Which of 9 crystals that contain potassium has a formation energy of −1.69 eV/atom, to within 0.03 eV/atom? To answer this, candidates are calculated one after another with PBE+U in VASP 6.6.1.

The mean atomic mass of each candidate is already known and is listed below.

```json
[
  {"candidate": "CsKCoF5", "structure": "Cmcm", "mean atomic mass (u)": 40.74},
  {"candidate": "KV2CrO7", "structure": "P2/c", "mean atomic mass (u)": 27.72},
  {"candidate": "RbK2Ni3F9", "structure": "P6_3/mmc", "mean atomic mass (u)": 34.05},
  {"candidate": "KNb2CoO7", "structure": "Pmc2_1", "mean atomic mass (u)": 35.99},
  {"candidate": "CsKCr2F8", "structure": "P4/nmm", "mean atomic mass (u)": 35.67},
  {"candidate": "KMnZnF6", "structure": "Imma", "mean atomic mass (u)": 30.38},
  {"candidate": "KGdSiS4", "structure": "P2_1/m", "mean atomic mass (u)": 50.38},
  {"candidate": "KBa2V3O9", "structure": "P-3m1", "mean atomic mass (u)": 40.71},
  {"candidate": "KAlNiF6", "structure": "Imma", "mean atomic mass (u)": 26.53}
]
```

Earlier results for crystals that contain potassium show that those with a higher mean atomic mass mostly have a higher formation energy. This guides the choice of candidates.

For CsKCoF5, the first candidate, the formation energy comes out as −2.63 eV/atom. Since the result is too low, the search moves to a higher mean atomic mass. The candidate KGdSiS4, whose mean atomic mass is 50.38 u, gives −1.70 eV/atom. The search among the crystals is therefore complete, with this crystal meeting the target of −1.69 eV/atom.